Searching crystals with the wurtzite structure for a target transverse speed of sound

Among 12 crystals with the wurtzite structure, the workflow searches for one with a transverse speed of sound of 1.3 km/s within 0.1 km/s. The transverse speed of sound is obtained from MACE-MPA-0 calculations in MACE, one candidate at a time.

For each candidate, the volume per atom is already known from previous calculations and is listed below.

| candidate | volume per atom (Å³) |
|---|---|
| InN | 16.169 |
| CdSe | 30.300 |
| ZnSe | 23.809 |
| InP | 26.676 |
| PaN | 18.871 |
| HgSe | 31.079 |
| AlSb | 29.939 |
| InSb | 36.092 |
| MgSe | 27.116 |
| ZnS | 20.273 |
| InBi | 39.300 |
| InAs | 29.736 |

In earlier results for crystals with the wurtzite structure, the transverse speed of sound mostly falls as the volume per atom rises, so that a larger volume per atom goes with a lower transverse speed of sound. The candidates are chosen accordingly. Starting with InN, the calculated transverse speed of sound is 2.8 km/s. The last result exceeds the target, so InSb is calculated next, with a larger volume per atom of 36.092 Å³. It gives 1.8 km/s. Because the value is too high, the search turns to InBi, which has a larger volume per atom (39.300 Å³). The calculation gives 1.3 km/s. That meets the target of 1.3 km/s within the tolerance, and the search stops after three runs.